Goal: the biaxial strain in the (110) plane at which the volume per atom of ZrTi3O8 (P-4m2) reaches 12.271 Å³, within 0.020 Å³. Calculations use PBE in VASP. Calculations can be done for -3.6, -2.4, -1.2 and 0 % and for no other settings.

At 0 %, the first calculation gives 12.414 Å³.

The value so far is too high. It is known that stretching a crystal usually gives it more volume. So the next setting is -1.2 %. It gives 12.281 Å³.

Target met: -1.2 % gives 12.281 Å³. Runs made: two runs.